Tuning the minimum direct gap of Sr2MgMoO6 (I4/m) by strain along [100] under uniaxial stress

We determine the strain along [100] under uniaxial stress for which the minimum direct gap of Sr2MgMoO6 (I4/m) comes to 2.57 eV, within 0.01 eV, by a sequence of calculations with r2SCAN+D3(BJ) in the unnamed code. At settings other than -2.4, -1.2, 0, +1.2 and +2.4 %, no runs could be done.

The first run, at 0 %, gives 2.60 eV. This value is too high. Since a single run does not indicate in which direction to proceed, a second run is made at -2.4 %. It gives 2.63 eV.

A linear estimate from the last two results places the target near +2.4 %. The run is made at +2.4 %, the closest available setting, and yields 2.55 eV. Drawing a straight line through the two most recent results gives an estimate of about +1.2 %. At the nearest available setting, +1.2 %, the value is 2.57 eV. Since this value satisfies the tolerance, the search terminates after four runs.